# Tuning the mean nearest-neighbour distance of YH3 (Fm-3m) by varying the biaxial strain in the (001) plane

The aim was a mean nearest-neighbour distance of 2.2400 Å for YH3 (Fm-3m), within 0.0009 Å, by varying the biaxial strain in the (001) plane. Calculations used PET-OMat-S in UPET. Only -2.4, -1.2, 0, +1.2 and +2.4 % are available as settings for the runs.

A first calculation at 0 % yields 2.2380 Å. It is known that stretching a crystal usually moves its atoms apart. The result so far was too low, so the next setting was +2.4 %. This gave 2.2491 Å. The target lies between the results at 0 % and +2.4 %. The next run is at +1.2 %, between the two. It gives 2.2425 Å. The search ended without a setting that meets the tolerance. The results for the neighbouring settings 0 % and +1.2 % bracket the target of 2.2400 Å, yet both miss it. 0 % comes closest, at 2.2380 Å. A linear fit between the two points crosses the target at about +0.5 %.